I search 10 crystals with the cubic perovskite structure for a volume per atom of 19.92 Å³, allowing 0.70 Å³. One candidate at a time, I compute the volume per atom with PBE in VASP. Known in advance is the mean atomic mass of each candidate, as follows.

```
candidate,mean atomic mass (u)
CaNdAu3,155.0
HfTiS3,64.5
KMgPd3,76.5
NaCaI3,88.8
BaFeO3,48.2
ZrPdTe3,116.1
LiMnCl3,33.6
LiTlF3,53.7
ZnRhSe3,81.0
CsBH3,29.3
```

I choose using a trend from earlier results for crystals with the cubic perovskite structure: where the mean atomic mass is higher, the volume per atom is mostly larger as well. For KMgPd3, my first candidate, I obtain 23.32 Å³. To bring the value down I need a lower mean atomic mass, so I calculate HfTiS3 (64.5 u) and find 19.51 Å³. The result is within the tolerance, so this is the crystal I wanted.